The band gap is to be calculated with HSE06@PBE in GPAW, one crystal at a time, until one of 14 crystals that contain cadmium is found with a value of 5.7 eV, within 0.2 eV. Structural relaxation was not part of these runs. It had been done before, with r2SCAN. The following table lists the candidates with their mean atomic mass, which is known beforehand.

| candidate | mean atomic mass (u) |
|---|---|
| CdPbSe2 (P3m1) | 119.4 |
| MgZn4CdTe6 (Cm) | 97.0 |
| MgZnCd2Se4 (Cm) | 78.8 |
| CaMg2ZnCd2S6 (Cm) | 47.6 |
| Mg2ZnCd5O8 (Cm) | 50.3 |
| Zn4Be2Cd3Hg3S12 (Cm) | 66.8 |
| Ca3CdC4O12 (P-1) | 23.6 |
| Cd3SeS2 (P3m1) | 80.1 |
| Cd3TeS2 (Cmc2_1) | 88.2 |
| CdPbTe2 (I4/mcm) | 143.7 |
| CaCdC2O6 (P2_1/c) | 27.3 |
| In2CdSe4 (I-4) | 94.0 |
| CaMg2CdSe4 (Cm) | 64.6 |
| CdZnS2 (F-43m) | 60.5 |

Earlier results for crystals that contain cadmium show that those with a higher mean atomic mass mostly have a smaller band gap. This guides the choice of the next candidate.

1. The first candidate is Mg2ZnCd5O8, with a band gap of 1.9 eV.
2. The result lies below the target, which points to a lower mean atomic mass. The next candidate is Ca3CdC4O12, with 23.6 u, and it gives 6.1 eV.
3. From the last two points, a straight line suggests a mean atomic mass of about 26.1 u. Among those left, CaCdC2O6 is closest at 27.3 u. Its result is 5.7 eV.

The result matches the target of 5.7 eV within the tolerance, and this crystal is the one sought. The search ends after three runs.